The search covers 10 crystals that contain germanium. The goal is a minimum direct gap of 1.20 eV, within 0.20 eV. One by one, candidates get a revTPSS calculation in VASP. The structures themselves were not relaxed here. That was done before, with PBEsol.

One property is known from the start: the mean atomic mass. The table lists it for every candidate.

| candidate | structure | mean atomic mass (u) |
|---|---|---|
| SiGeO4 | Ima2 | 27.45 |
| Si3Ge | P-3m1 | 39.22 |
| Ge3Sn3N8 | R3 | 49.01 |
| GeSn3O8 | C2/m | 46.40 |
| HfGe2SnO8 | P2/m | 47.54 |
| SiGe3 | P3m1 | 61.49 |
| ZnGeP2 | I-42d | 49.99 |
| Si3GeO8 | P3m1 | 23.74 |
| MgGeN2 | P3m1 | 31.24 |
| GePbSeS | Pmn2_1 | 97.72 |

Among crystals that contain germanium, a higher mean atomic mass mostly goes with a smaller minimum direct gap, according to earlier results. The search uses this to pick the next candidate. First up is HfGe2SnO8, with a minimum direct gap of 1.55 eV. Too high. ZnGeP2 has a higher mean atomic mass, namely 49.99 u, so it comes next. It gives 1.30 eV. The result is within the tolerance of the target value. This crystal is the answer.